At what biaxial strain in the (110) plane does Ba2ZrHfO6 (P4/mmm) have a band gap of 3.26 eV, within 0.01 eV? This is determined by calculation, using PBEsol in VASP. The settings that can be calculated are -2.4, -1.6, -0.8 and 0 %. Values in between cannot be run.

The initial run was made at 0 % and gave 3.28 eV.

Because the first setting was at the edge of the range and its value was too high, the remaining settings all lie in one direction. -0.8 % follows and returns 3.26 eV.

The value falls within tolerance, which concludes the search after two runs.